### Finding the right biaxial strain in the (001) plane for the mean nearest-neighbour distance of Mo (bcc)

In this part we want to find the biaxial strain in the (001) plane at which the mean nearest-neighbour distance of Mo (bcc) reaches 2.7366 Å, within 0.0010 Å. To answer this we ran calculations with PET-OMat-S in UPET 0.3.1. The calculations could be done at -0.75, 0, +0.75 and +1.5 % only.

We started at +1.5 % and got 2.7557 Å.

Our current value is too high. From physics we expect that stretching a crystal usually moves its atoms apart. Following that, we chose 0 %, and it gave 2.7373 Å.

That lies within the tolerance of the target, so no more runs are needed.